This section searches for the shear strain between [001] and [100] that gives Zr2HfSnO8 (Amm2) a band gap of 2.92 eV, within 0.01 eV, using PBEsol in GPAW. The workflow can run calculations only at 0, +2.25, +4.5 and +6.75 %.

The search begins with a run at 0 %, which gives 2.89 eV.

With the first result too low and the first setting already at the edge of the range, there is only one direction left to search. Running +4.5 % next gives 2.97 eV.

From a straight line through the last two points, the target should lie near +1.7 %. The nearest setting we can use is +2.25 %, and it gives 2.92 eV.

This meets the target within the tolerance, and the search is complete after three runs.